# Locating a crystal with a given ionisation energy among single layers that contain sulfur

Among 9 single layers that contain sulfur, we look for one with an ionisation energy of 6.4 eV, within 0.1 eV. Each candidate is calculated in turn, using PBEsol in GPAW 26.7.0. We take the structures as relaxed with r2SCAN, a separate method from the one behind the tabulated values. For reference, the table below lists the band gap of every candidate, taken from earlier calculations.

| candidate | band gap (eV) |
|---|---|
| Al3TeSeS | 1.7 |
| W2MoTe2Se2S2 | 1.4 |
| Zr3TiS8 | 0.7 |
| W2MoS6 | 1.6 |
| W2MoSe2S4 | 1.6 |
| Zr3PtSeS7 | 0.6 |
| Ga3TeSeS | 1.7 |
| In3TeSeS | 1.4 |
| Zr2HfTiS8 | 0.7 |

We choose with a rule drawn from earlier results for single layers that contain sulfur: a larger band gap mostly means a lower ionisation energy.

1. We start with W2MoS6, whose ionisation energy comes out as 5.8 eV.
2. Since this falls short, we choose a candidate with a smaller band gap, namely Zr3TiS8 (0.7 eV). Its result is 6.3 eV.

The calculation for Zr3TiS8 gives 6.3 eV, which is within the tolerance. The search took two runs.